## Finding a match for a given minimum direct gap in crystals that contain chlorine

This memo tracks a search over 11 crystals that contain chlorine. Target minimum direct gap: 1.34 eV, within 0.09 eV. Runs use PBE+D3(BJ) in VASP, one crystal at a time.

From earlier calculations, the formation energy of every candidate is known. It is listed below.

```
candidate   structure  formation energy (eV/atom)
CuCl         wurtzite                     -0.3890
YTaBr7Cl           P1                     -1.5236
Ag2PH2Cl           Pm                      0.1287
AlAuBr2Cl2         Cm                     -0.9135
InTeCl         P6_3mc                     -0.5815
CuAuICl          Pmm2                     -0.1051
BiClO          P4/nmm                     -1.3972
CaMgCd2Cl8       P2/m                     -1.7062
CuBiSbCl         P3m1                     -0.1240
LiAuICl          Pmm2                     -0.8263
S3Cl2          P2_1/c                     -0.2031
```

For crystals that contain chlorine, earlier results show a trend: those with a higher formation energy mostly have a smaller minimum direct gap. The search uses this. Start: BiClO, with a minimum direct gap of 2.95 eV. Too high, so we look for a higher formation energy. CuCl has -0.3890 eV/atom. It gives 0.67 eV. A straight line through the last two results puts the target at a formation energy of about -0.6853 eV/atom. Of those left, InTeCl comes nearest (-0.5815 eV/atom). It gives 0.81 eV. The value falls short. A crystal with a lower formation energy should help. AlAuBr2Cl2, at -0.9135 eV/atom, gives 1.33 eV. The target was 1.34 eV. This crystal meets it, so the search stops.